Using Stillinger-Weber in LAMMPS, we look for the biaxial strain in the (111) plane at which the volume per atom of CdS (zinc blende) equals 24.5 Å³ to within 0.1 Å³. Keep in mind that calculations are available only at -1, 0, +1 and +2 %, so the answer has to be one of these settings.

The calculation at 0 % comes out at 24.8 Å³.

So far the result is too high. Recall that stretching a crystal usually gives it more volume. Following that, we try -1 % next and obtain 24.5 Å³.

This meets the target of 24.5 Å³ within the tolerance, so no further runs are needed.